The aim is to identify, from 15 crystals of three elements, a crystal whose volume per atom equals 12.19 Å³ with a tolerance of 0.80 Å³. Candidates are calculated one after another with PBE in VASP.

Each candidate is listed below together with its mean atomic mass, which is known beforehand.

| candidate | structure | mean atomic mass (u) |
|---|---|---|
| RbCuS2 | P4/mmm | 53 |
| K3TeH | P4/mmm | 49 |
| RuH4Cl | F-43m | 23 |
| NaScSe2 | P4/nmm | 56 |
| Al3InN4 | Pmn2_1 | 31 |
| Al3Si2N3 | Pm-3m | 22 |
| KMg6Si | Amm2 | 27 |
| CdS2O2 | P-3m1 | 42 |
| NaCuH4 | P4/mmm | 15 |
| Li4TmGe | P1 | 45 |
| Sc3PdRu | Pm-3m | 68 |
| In3Sb2As | P6/mmm | 110 |
| Sn2As2Te | P6/mmm | 103 |
| Nb2SiO3 | P4mm | 44 |
| CaPtS3 | P4mm | 66 |

Previous results for crystals of three elements reveal a positive correlation: those with a higher mean atomic mass mostly exhibit a larger volume per atom. This informs the order of evaluation.

We begin with K3TeH, for which the volume per atom is 46.45 Å³. The result is above the target, so NaCuH4, with a lower mean atomic mass of 15 u, is calculated next and gives 8.40 Å³. The last two results, joined by a straight line, point to a mean atomic mass of about 18 u. Among the candidates left, Al3Si2N3 is nearest, with 22 u, and gives 11.25 Å³. A linear estimate based on the two latest results gives a mean atomic mass of about 24 u. The closest remaining crystal, RuH4Cl (23 u), yields 7.71 Å³. For RuH4Cl, the value departed from the target rather than approaching it, which shows that the mean atomic mass is not the sole factor. Further candidates are considered. Since the result lies below the target, the next candidate should have a higher mean atomic mass. The choice is Al3InN4 (31 u), giving 11.78 Å³. The target is reproduced within the tolerance, and this crystal is accordingly selected.